### Search among crystals of space group Cm for a chosen minimum direct gap

Question: which of 12 crystals of space group Cm has a minimum direct gap of 1.43 eV, within 0.05 eV? Method: PBE+D3(BJ) in the unnamed plane-wave code, one candidate per run.

Earlier calculations give the volume per atom of each candidate. They are listed below.

\begin{tabular}{lr}
\hline
candidate & volume per atom (Å³) \\
\hline
Ga6TeSe2S3 & 24.0 \\
WMo3Se4S4 & 18.6 \\
Ga2SeS & 23.0 \\
ZrHf2Se4S2 & 23.5 \\
NaZr2HO5 & 12.9 \\
Ga2In2TeSe3 & 28.2 \\
W3Se2S4 & 18.2 \\
Ga3In3Te4Se2 & 31.0 \\
WMo3Se6S2 & 19.2 \\
In6TeSe2S3 & 28.8 \\
In4TeSe2S & 30.1 \\
Sb3AsTe2Se3S & 27.1 \\
\hline
\end{tabular}

Earlier data on crystals of space group Cm link the volume per atom to the minimum direct gap. A larger volume per atom there mostly means a smaller minimum direct gap. This directs the search.

The search starts with In6TeSe2S3. The result is 0.40 eV. The result is below the target. The next candidate should have a smaller volume per atom. ZrHf2Se4S2, at 23.5 Å³, gives 0.60 eV. Too low. W3Se2S4 is chosen next for its smaller volume per atom of 18.2 Å³. The result is 1.65 eV. By a straight line through the last two results, the target lies at a volume per atom of about 19.3 Å³. Among those not yet calculated, WMo3Se6S2 is closest, with 19.2 Å³. Its result is 1.21 eV. The value falls short. Moving to a smaller volume per atom, the next candidate is WMo3Se4S4 (18.6 Å³). It gives 1.30 eV. Search closed without a match after five runs. The results so far and the search rule put the wanted volume per atom between 18.2 Å³ and 18.6 Å³. No untried candidate has a volume per atom in that interval. The closest result was that of WMo3Se4S4, at 1.30 eV.